Here we search for a surface energy of 0.993 J/m², within 0.050 J/m², among 9 films that contain germanium. Candidates are calculated one at a time with MACE-MPA-0+D3(BJ) in MACE 0.3.16. From earlier calculations we already know the mean nearest-neighbour distance of every candidate. Here they are:

| candidate | crystal structure | film | mean nearest-neighbour distance (Å) |
|---|---|---|---|
| Al2SiGeO7(010) | Cm | 11.8 Å | 1.723 |
| Ge2SiN4(010) | P2_1/m | 4.6 Å | 1.736 |
| Li2GeO3(100) | Cmc2_1 | 4.8 Å | 1.808 |
| GeO2(001) | P4_12_12 | 10.8 Å | 1.738 |
| ZrGeO4(100) | Cmmm | 13.1 Å | 1.922 |
| MgGeO3(100) | C2/m | 6.2 Å | 1.833 |
| Si3Ge6SnPb2(10-10) | P31m | 18.7 Å | 2.495 |
| NaGeNO(100) | Pca2_1 | 5.6 Å | 1.864 |
| Mg4SiGe(101) | P4/mmm | 14.5 Å | 2.689 |

Among films that contain germanium, earlier results show the surface energy mostly falling as the mean nearest-neighbour distance rises: a larger mean nearest-neighbour distance usually means a lower surface energy. This guides the search. Our first run is for Ge2SiN4(010), which gives 2.280 J/m². The result is above the target. We therefore pick a crystal with a larger mean nearest-neighbour distance, Si3Ge6SnPb2(10-10) (2.495 Å), and get 0.680 J/m². The value is too low, so we choose ZrGeO4(100), which has a smaller mean nearest-neighbour distance of 1.922 Å. The calculation gives 1.001 J/m². The result is within the tolerance, and this crystal is the one the search was after.